A crystal with the wanted minimum direct gap among crystals of four elements

Question: which of 11 crystals of four elements reaches a minimum direct gap of 0.825 eV, to within 0.100 eV? Candidates are run one after another with r2SCAN in the unnamed code.

Here is the volume per atom for each candidate, taken from earlier calculations.

| candidate | structure | volume per atom (Å³) |
|---|---|---|
| LuInSi2O7 | C2 | 12.253 |
| Hg4GeSnSe8 | C2 | 28.128 |
| HfTiSi2O8 | Immm | 9.625 |
| KAl4IO6 | P6/mmm | 20.526 |
| CuCSN | P6_3mc | 16.961 |
| Al3AgAs2Se2 | P-4m2 | 23.797 |
| Zn2AlInO5 | P6_3/mmc | 11.348 |
| HfSiSn2O8 | Pm | 11.107 |
| CaZnSi2O6 | C2/c | 11.099 |
| Sr2ZrTiO6 | P4mm | 13.192 |
| SrZr2PbS6 | Pmm2 | 26.009 |

For crystals of four elements, earlier results point to a rule: a larger volume per atom usually means a smaller minimum direct gap. That guides the choice of candidates.

The first candidate is CuCSN, with a minimum direct gap of 2.665 eV.

Too high. We move to a larger volume per atom and try Hg4GeSnSe8 (28.128 Å³), which gives 0.698 eV.

Drawing a straight line through the last two points, the target should sit near a volume per atom of 27.407 Å³. SrZr2PbS6 is nearest among those left, with 26.009 Å³, and comes out at 1.255 eV.

After three runs, the search ends without a match. Going by the results so far and the rule behind the search, the crystal we want should have a volume per atom between 26.009 Å³ and 28.128 Å³, but none of the untried candidates falls in that range. The nearest result was Hg4GeSnSe8's, at 0.698 eV.